# Tuning the lattice parameter c of BaSrRu2O6 (Imm2) by pressure

This search looks for the pressure that brings the lattice parameter c of BaSrRu2O6 (Imm2) to 5.5359 Å. A deviation of up to 0.0080 Å is accepted. All runs use PBEsol in Quantum ESPRESSO. Only the settings 0, 5, 10 and 20 GPa were available for the runs.

The first run, at 0 GPa, gives 5.6141 Å.

The value obtained so far is too high. Since pressure usually shortens the lattice parameters, the search moves to 5 GPa. This run gives 5.5701 Å.

A straight line through the last two runs reaches the target at about 8.9 GPa. The nearest available setting is 10 GPa. It gives 5.5308 Å.

The result is within the tolerance. No further runs are needed.